Search for a target formation energy among crystals that contain cadmium

The formation energy of 14 crystals that contain cadmium is calculated one candidate after another with SevenNet-l3i5+D3(BJ) in SevenNet, until one is within 0.080 eV/atom of -0.365 eV/atom.

The following table gives the known mean atomic mass of every candidate.

| candidate | mean atomic mass (u) |
|---|---|
| CdPdO3 (Cc) | 53 |
| ZnCdSe2 (P-4m2) | 84 |
| Cd2AsBr (R3m) | 95 |
| K2CdI2F2 (P4/mmm) | 69 |
| Zn3CdHg2S6 (Cm) | 75 |
| CdSiO3 (C2/m) | 38 |
| CsCdBr3 (P6_3/mmc) | 97 |
| Al6Cd4SO12 (I-43m) | 36 |
| Cs2ZnCdO3 (Pc) | 70 |
| CdTe (zinc blende) | 120 |
| Mg3CdO4 (P-43m) | 31 |
| LiCdN (P2_1/c) | 44 |
| BaCdSO (R3m) | 74 |
| LaScCdO4 (I4mm) | 51 |

Earlier results for crystals that contain cadmium show that those with a higher mean atomic mass mostly have a higher formation energy. This was used to guide the choice.

1. Starting with ZnCdSe2, the calculated formation energy is -0.602 eV/atom.
2. Too low a value calls for a higher mean atomic mass. The next candidate, Cd2AsBr with 95 u, gives -0.335 eV/atom.

This is the crystal being searched for, and the search ends after two runs.